Among 14 crystals of space group Pm that contain arsenic, a crystal with a lattice parameter b of 4.242 Å within 0.020 Å is sought. The lattice parameter b is calculated for one candidate at a time, with PET-OMat-S+D3(BJ) in UPET. Values of mean atomic mass, already known, are tabulated for the candidates below.

| candidate | mean atomic mass (u) |
|---|---|
| TaNbAs2O10 | 41.69 |
| Al3InSbAsP2 | 56.80 |
| AlIn3As4 | 83.89 |
| Al2Ga2In2Sb5As | 92.23 |
| AlIn3SbAsP2 | 78.76 |
| Bi5As3Te6 | 145.38 |
| Al4SbAsP2 | 45.82 |
| Ga4SbAsP2 | 67.19 |
| Al2InBAs4 | 59.91 |
| In4SbAsP2 | 89.74 |
| AlGaSbAs | 73.35 |
| Al2AsP | 39.96 |
| Bi4Sb3AsTe6Se6 | 125.78 |
| AlGa2BAs4 | 59.62 |

The choice is guided by earlier results for crystals of space group Pm that contain arsenic, in which a higher mean atomic mass mostly came with a larger lattice parameter b. The lattice parameter b of AlGaSbAs, taken first, comes out as 4.185 Å. With the result too low, AlIn3As4 is calculated next, as its mean atomic mass of 83.89 u is higher. The value obtained is 4.232 Å. This crystal is therefore the one sought, and the search ends after two runs.